Target: a mean nearest-neighbour distance of 2.548 Å, within 0.050 Å, among 16 crystals that contain sodium. Candidates are calculated one at a time with PBEsol in VASP 6.6.1. Candidates and their known mean atomic mass:

| candidate | structure | mean atomic mass (u) |
|---|---|---|
| NaSnBi2 | P4/mmm | 139.91 |
| CsNaICl | P4/mmm | 79.56 |
| NaNbO3 | P4mm | 32.78 |
| NaCu4SeS3 | P3m1 | 50.26 |
| NaTlSb2Te4 | C2/m | 122.66 |
| Cs3NaCl4 | Pm-3m | 70.44 |
| Na3LiICl3 | R3m | 38.65 |
| NaRuO2 | R-3m | 39.01 |
| NaScZr2O6 | Pmm2 | 34.64 |
| Na3BrCl2 | Immm | 36.63 |
| K3NaCrCl6 | R-3m | 36.82 |
| NaMoO2 | R-3m | 37.73 |
| Na2TaNbO6 | R3 | 41.58 |
| Na2ZnSnSe3S | Cm | 62.38 |
| Na4AsF | R-3m | 30.98 |
| NaYZr2O6 | Pmm2 | 39.03 |

Guide for the choice: in earlier results on crystals that contain sodium, those with a higher mean atomic mass mostly had a larger mean nearest-neighbour distance.

Starting with NaScZr2O6, the calculation gives 2.065 Å. The value is too low. Cs3NaCl4, with a higher mean atomic mass of 70.44 u, comes next and gives 3.362 Å. Linear estimate: target at mean atomic mass ≈ 47.97 u. The closest remaining candidate, NaCu4SeS3 at 50.26 u, gives 2.322 Å. From a straight line through the last two points, the target corresponds to a mean atomic mass of about 54.65 u. Na2ZnSnSe3S, at 62.38 u, comes nearest among those left and yields 2.545 Å. This crystal satisfies the search for 2.548 Å. Total: four runs.